### Biaxial strain in its plane required for a target film height of PtS2 (single layer)

The biaxial strain in its plane is sought at which PtS2 (single layer) has a film height of 2.42 Å within 0.01 Å. Each run is a PBE calculation in Quantum ESPRESSO. Calculations are available only at 0, +1, +2 and +4 %.

First run: 0 %, with 2.46 Å. With the first run at an extreme setting giving too high a value, the search can continue on one side only. It continues with +2 %, which gives 2.38 Å. A straight line through the last two runs reaches the target at about +1.0 %. The nearest available setting, +1 %, gives 2.42 Å. The target 2.42 Å is met within the tolerance, which ends the search after three runs.